We now use the unnamed code and r2SCAN+D3(BJ) to find out at what shear strain between [110] and [001] the minimum direct gap of Al2GaInN4 (P-42m) comes to 2.406 eV, allowing a tolerance of 0.006 eV. We are limited to a fixed set of settings here, namely 0, +2.25, +4.5 and +6.75 %, so no other values can be chosen.

At 0 %, the first run comes out at 2.423 eV. Our first run sat at one end of the range of settings, and the value it gave was too high. The only way forward is towards the other end, so we try +4.5 % next and obtain 2.366 eV.

If we draw a straight line through the last two results, it meets the target at roughly +1.3 %. We therefore run at +2.25 %, the closest available setting, and get 2.409 eV. That is close enough to the target of 2.406 eV, and we can stop.